For GaS (P6_3/mmc), the aim is a minimum direct gap of 1.964 eV, within 0.020 eV, by adjusting the strain along [11-20] under uniaxial stress. Each run is calculated with MS-B86bl in VASP. Structural relaxation had been carried out separately, with r2SCAN+D3(BJ). Runs could be performed at 0, +1, +2 and +3 % and at no other settings.

The first run, at 0 %, gives 2.152 eV.

The first run, at the extreme end of the available settings, gives a value above the target, so only the settings on one side remain. The next is +2 %, which gives 1.950 eV. The target of 1.964 eV is met at +2 %, where the value is 1.950 eV.